At what pressure does AlB2N3 (C2/m) have a lattice parameter c of 8.27 Å, within 0.01 Å? Calculations with rev-vdW-DF2 in VASP 6.6.1 answer this. Calculations are available only at the following settings: 0, 0.5, 1 and 1.5 GPa.

The search begins at 0 GPa, with a result of 8.35 Å. The value so far is too high. Since pressure usually shortens the lattice parameters, the next setting is 1 GPa, on the side this points to. It gives 8.20 Å.

Drawing a straight line through the two latest results puts the target near 0.53 GPa. At 0.5 GPa, the nearest setting, the result is 8.28 Å. Here the result is close enough to 8.27 Å to fall within the tolerance, which ends the search.